## Finding the share of Sc replaced by Y that gives ScN (rock salt) a chosen band gap

This section searches for the share of Sc replaced by Y that brings the band gap of ScN (rock salt) to 0.333 eV, to within 0.010 eV, using r2SCAN+rVV10 calculations in VASP 6.6.1. Only the settings 0, 25, 50, 75 and 100 % are available for runs.

The result of the first run, at 75 %, is 0.492 eV. This lies above the target. To see which way the value moves, a second run is made at 25 %, which gives 0.330 eV.

The target of 0.333 eV is met at 25 %, with a value of 0.330 eV, after two runs. By interpolation between the runs, the setting for exactly 0.333 eV is about 25.9 %.